## Looking through crystals that contain gallium for a given transverse speed of sound

Among 10 crystals that contain gallium, I searched for one with a transverse speed of sound of 2.029 km/s, within 0.070 km/s. The calculations used r2SCAN in the unnamed plane-wave code, one candidate per run.

From earlier calculations we have the volume per atom for each candidate:

| candidate | structure | volume per atom (Å³) |
|---|---|---|
| TaGa3 | I4/mmm | 15.55 |
| Ga2CuAgSe4 | I-4 | 23.32 |
| MgGa2TeSe3 | P1 | 27.37 |
| AlGaIn2P4 | Cm | 22.91 |
| Lu3GaO6 | R-3 | 12.75 |
| Ga6SbAs5 | P3m1 | 23.73 |
| AlGa3Co4 | Im-3m | 11.43 |
| GaIn3O6 | R-3 | 12.39 |
| ScGaO3 | P6_3cm | 10.87 |
| YScGa2O6 | R3 | 11.24 |

Earlier results tell us something about crystals that contain gallium. When the volume per atom is larger, the transverse speed of sound is mostly lower. I relied on that. I started with AlGaIn2P4, which gives 3.247 km/s. The value is too high. Next came MgGa2TeSe3, with a larger volume per atom of 27.37 Å³. That gives 2.073 km/s. This is the one. The search among the crystals stops here.